Search over share of Al replaced by In for a target Poisson's ratio of AlSiCN (P3m1)

Wanted is the share of Al replaced by In at which the Poisson's ratio of AlSiCN (P3m1) comes to 0.260, give or take 0.002. The answer comes from calculations with PBEsol in VASP 6.6.1. Results can be obtained at 0, 33.3, 66.7 and 100 % only.

At 33.3 %, the first calculation gives 0.233. This is too low. One run does not show which way to go, so a second run follows at 100 %. It gives 0.259. This is within the tolerance. The search ends.